To find the biaxial strain in its plane that gives PtSnSe2S2 (single layer) a band gap of 0.868 eV (within 0.006 eV), I ran a series of PBE calculations in FLEUR. Of all the settings one might want, only 0, +0.8, +1.6 and +2.4 % can actually be computed.

I started at 0 %, which gives 0.777 eV. The first run used a setting at one end of the range, and its value came out too low. That leaves only the settings on one side, so the next run uses +0.8 %. It gives 0.823 eV.

Fitting a straight line to the last two runs gives roughly +1.58 %. Taking the nearest available setting, +1.6 %, the result is 0.866 eV. This result is close enough to 0.868 eV, and the search ends after three runs.